# Finding the pressure that gives CdAu2Pt2Ge (P-6m2) a chosen lattice parameter a

The aim here is to find the pressure that gives CdAu2Pt2Ge (P-6m2) a lattice parameter a of 4.5936 Å, within 0.0030 Å. All runs use PBE, in VASP. Values can be obtained at 0, 1.5, 3 and 4.5 GPa, but not in between.

The first setting is 0 GPa. It gives 4.6326 Å. The result so far is too high. Since pressure usually shortens the lattice parameters, the next setting is 1.5 GPa. It gives 4.6167 Å. By a linear estimate from the last two runs, the target lies at about 3.7 GPa. The next run is at 3 GPa, the closest setting. It gives 4.6018 Å. A linear estimate from the last two runs puts the target near 3.8 GPa. The closest available setting is 4.5 GPa, which gives 4.5876 Å. The settings 3 GPa and 4.5 GPa are neighbours. The target of 4.5936 Å lies between their results. Neither result is within the tolerance. The closest is 4.5 GPa, with 4.5876 Å. A straight line between the two results reaches the target at about 3.9 GPa.